Which of 10 crystals that contain calcium has an effective electron mass of 0.36 mₑ, within 0.02 mₑ? The effective electron mass is calculated for one candidate at a time with PBE in CP2K 2026.2.

Earlier calculations give the band gap of each candidate:

```
candidate           band gap (eV)
CaO (rock salt)              3.76
CaBHO3 (P2_1/c)              4.94
CaTaSbO6 (F-43m)             2.25
BaCa2AsP (P4mm)              1.63
Ca3Sc2N4 (C2/c)              2.30
CaSnB2O6 (R-3)               3.66
CaZn3Cd2O6 (P3m1)            0.46
Ca2TiPbO6 (P4/mmm)           0.44
Ca2As2O7 (C2/m)              3.12
BaCaTi2O6 (P4/mmm)           1.75
```

Within crystals that contain calcium, earlier results link a larger band gap to a larger effective electron mass in most cases. This points the search to the next candidate.

The first candidate is CaSnB2O6, with an effective electron mass of 0.71 mₑ. The result is above the target. We turn to CaTaSbO6, whose band gap is smaller at 2.25 eV, and obtain 0.36 mₑ. This crystal is therefore the one sought, and the search ends after two runs.